The question was at which strain along [110] under uniaxial stress the mean nearest-neighbour distance of Sr2TiMnO6 (P4/mmm) reached 2.0643 Å, within 0.0006 Å. I answered it with calculations using PBEsol in Quantum ESPRESSO. I was limited to runs at -1.2, 0, +1.2 and +2.4 %, so no intermediate settings were tried.

The starting point was 0 %, and the run there gave 2.0563 Å.
The result so far was too low, and stretching a crystal usually moves its atoms apart. That pointed to +1.2 % as the next setting, which gave 2.0600 Å.
A straight line through the last two runs reached the target at about +2.6 %. The nearest available setting was +2.4 %, which gave 2.0640 Å.
The result was within the tolerance, which ended the search after three runs.